We search 10 films that contain nitrogen for a crystal with an electron affinity of 3.58 eV, accepting deviations up to 0.06 eV. Each candidate is calculated separately with PBE+D3(BJ) in VASP. As a preliminary step, the crystal structures had been relaxed with PBE, and these structures were then used unchanged. For each candidate, the band gap is already known from previous calculations, as the table shows.

<table>
<tr><th>candidate</th><th>crystal structure</th><th>film</th><th>band gap (eV)</th></tr>
<tr><td>Al3PN2(110)</td><td>Cmc2_1</td><td>15.1 Å</td><td>2.36</td></tr>
<tr><td>Ge2N2O(010)</td><td>Cmc2_1</td><td>11.7 Å</td><td>1.63</td></tr>
<tr><td>GaAlN2(010)</td><td>Cm</td><td>7.9 Å</td><td>2.07</td></tr>
<tr><td>InN(11-20)</td><td>wurtzite</td><td>7.2 Å</td><td>0.52</td></tr>
<tr><td>Ge3N4(0001)</td><td>P6_3/m</td><td>7.8 Å</td><td>0.72</td></tr>
<tr><td>GaN(10-10)</td><td>wurtzite</td><td>5.6 Å</td><td>1.79</td></tr>
<tr><td>Al2InP2N(010)</td><td>–</td><td>12 Å, N at the surface</td><td>0.54</td></tr>
<tr><td>InAlN2(100)</td><td>Pna2_1</td><td>14.4 Å</td><td>0.92</td></tr>
<tr><td>AlN(110)</td><td>zinc blende</td><td>4.7 Å</td><td>1.56</td></tr>
<tr><td>AlGaPN(11-20)</td><td>R3m</td><td>8.7 Å</td><td>0.27</td></tr>
</table>

In earlier results for films that contain nitrogen, those with a larger band gap have mostly shown a smaller electron affinity, and the selection of candidates relies on this.

1. The first candidate is Ge3N4(0001), for which the electron affinity comes out as 5.21 eV.
2. Because the last result is too high, we move to Al3PN2(110), whose band gap of 2.36 eV is larger. The calculation yields 3.30 eV.
3. By a straight line through the last two results, the target lies near a band gap of 2.12 eV. GaAlN2(010) comes closest among the rest (2.07 eV) and gives 3.63 eV.

Since the value falls inside the tolerance, the search ends here with this crystal as the one sought.